**Matching a set band gap across crystals of space group P3m1 that contain selenium**

The question is which of 8 crystals of space group P3m1 that contain selenium has a band gap of 0.523 eV, within 0.050 eV. The band gap is calculated for one candidate at a time with PBE+D3(BJ) in CP2K. The structures used here come from an earlier relaxation with PBE. Already known for all candidates is the mean atomic mass. It appears in the table.

| candidate | mean atomic mass (u) |
|---|---|
| Cd3Hg3Te4Se2 | 133.95 |
| Hg3SeS2 | 124.14 |
| Zn3SeS2 | 56.54 |
| Cd3SeS2 | 80.05 |
| Sr3SiSe | 73.98 |
| Cd2Hg2SeS3 | 100.14 |
| Mg2Zn4Se5S | 61.42 |
| InAgSeO | 79.42 |

Earlier results for crystals of space group P3m1 that contain selenium show a trend. Those with a higher mean atomic mass mostly have a smaller band gap. This guides the choice of candidate.

1. The calculation for Cd2Hg2SeS3 comes first. Its band gap is 0.000 eV.
2. The result falls short. Next comes Sr3SiSe, with a lower mean atomic mass of 73.98 u. The calculation gives 0.496 eV.

This is the crystal sought. The search stops after two runs.